Goal: a mean nearest-neighbour distance of 2.545 Å ± 0.001 Å for NiRu3 (Pmmm), by varying the pressure. Calculations: PBEsol, VASP. The available settings are 0, 2.5, 5 and 7.5 GPa, and no others.

The first run, at 0 GPa, gives 2.551 Å. The value is too high. Since pressure usually brings the atoms closer together, the next setting is 2.5 GPa, which gives 2.545 Å. The target of 2.545 Å is met within the tolerance, and the search stops here.